Finding a wanted density among crystals of three elements

Which of 11 crystals of three elements has a density of 14.9 g/cm³, within 0.3 g/cm³? I calculate the density with LDA in VASP 6.6.1, one candidate at a time.

For every candidate I already know the mean atomic mass, as the following table shows.

| candidate | structure | mean atomic mass (u) |
|---|---|---|
| Li2AgAu5 | C222 | 138.3 |
| Li2Ag4O3 | P-3m1 | 54.8 |
| AlNiCu | P3m1 | 49.7 |
| KMo3Te3 | P6_3/m | 101.4 |
| TaRu2N3 | P-6m2 | 70.9 |
| Ba2FeI6 | Fm-3m | 121.3 |
| YClO | P4/nmm | 46.8 |
| Zn8SeS7 | P3m1 | 51.7 |
| CsKO | half-Heusler | 62.7 |
| CsPt2Se3 | R-3m | 126.7 |
| Ga5CdP4 | R3m | 58.5 |

Among crystals of three elements, a higher mean atomic mass mostly goes with a higher density, as earlier results show. This tells me which candidate to try.

My first calculation is for CsKO, and it gives 4.4 g/cm³. To bring the value up, I go to a crystal with a higher mean atomic mass: Li2AgAu5 (138.3 u). It gives 14.8 g/cm³. This crystal meets the requirement, so no further candidates need to be checked.